Sought: a crystal, out of 10 crystals that contain tantalum, whose density of states near the Fermi level is within 0.010 states/eV per atom of 0.395 states/eV per atom. Method: PBE. Program: VASP. One candidate per run. Lattice parameters and atomic positions come from an earlier relaxation with PBE+D3(BJ). The mean atomic mass of each candidate is already known:

| candidate | mean atomic mass (u) |
|---|---|
| ScTaAs2Cl2 (P2/m) | 74 |
| TaReSe2S2 (P-6m2) | 98 |
| ScTaBi2Cl2 (P2/m) | 119 |
| TiTaSe2S2 (P-6m2) | 75 |
| TaReSe2S2 (P3m1) | 98 |
| TaWSe2S2 (Pm) | 98 |
| TaTe2 (P6_3/mmc) | 145 |
| TaVS5 (Pmm2) | 56 |
| TaWSe2S2 (P-6m2) | 98 |
| TaMoSe2S2 (P-6m2) | 83 |

Earlier results for crystals that contain tantalum show that those with a higher mean atomic mass mostly have a higher density of states near the Fermi level. This guides the choice of candidates.

Starting with TaReSe2S2 (P3m1) gives 0.731 states/eV per atom.

The value is above the target. The next candidate, TaVS5, has a lower mean atomic mass (56 u) and gives 0.270 states/eV per atom.

From the last two results, a linear estimate places the target at a mean atomic mass of about 67 u. The candidate nearest to this is ScTaAs2Cl2, with a mean atomic mass of 74 u. It gives 0.398 states/eV per atom.

With a deviation from 0.395 states/eV per atom inside the tolerance, this crystal is the one sought.